We look for a shear modulus of 91.3 GPa, within 3.0 GPa, among 12 crystals of space group Fm-3m. The shear modulus is calculated with WC in SIESTA, one candidate at a time. Here is the formation energy of each candidate, as found in earlier calculations.

```
candidate	formation energy (eV/atom)
K2TaBiO6	-1.9601
Ca6Sb2AsN	-1.1882
HfVF6	-3.5053
TaFe3	-0.1131
TiCu3	-0.0840
Ca6SbAsN2	-1.3312
Sr2TiPbO6	-2.6133
Ba2TiPbO6	-2.6671
KLaTi2O6	-3.3088
Na2ZnHgH6	-0.0441
BaSrHf2O6	-3.5809
Ba2ZrSnO6	-2.9352
```

Earlier results for crystals of space group Fm-3m show that those with a higher formation energy mostly have a lower shear modulus. We use this to guide the choice.

The first candidate is Sr2TiPbO6. Its shear modulus comes out as 70.5 GPa.

This is too low, so we go to a crystal with a lower formation energy. That is BaSrHf2O6, with -3.5809 eV/atom. Its result is 110.8 GPa.

A linear estimate through the last two points gives a formation energy of about -3.1127 eV/atom. Among the remaining crystals, Ba2ZrSnO6 is nearest (-2.9352 eV/atom). We get 96.0 GPa.

Using a straight line through the last two results, we aim for a formation energy near -2.7301 eV/atom. The best match left is Ba2TiPbO6, at -2.6671 eV/atom. It gives 89.4 GPa.

So the search ends here, after four runs. This is the crystal we wanted.